Here the task is to find the pressure that brings the volume per atom of HgSe (rock salt) to 22.034 Å³, with a tolerance of 0.090 Å³. The runs are done with r2SCAN in GPAW. Keep in mind that the only settings I am able to compute are 0, 1.5, 3, 4.5 and 6 GPa.

Starting at 0 GPa, I find 23.776 Å³.
Since the value is too high and pressure lowers the volume per atom, I shift to 3 GPa. The result there is 22.832 Å³.
From a straight line through the two latest points I estimate about 5.5 GPa. So I run at 6 GPa, the nearest setting available, and find 22.073 Å³.
This is near enough to 22.034 Å³, and the search is finished.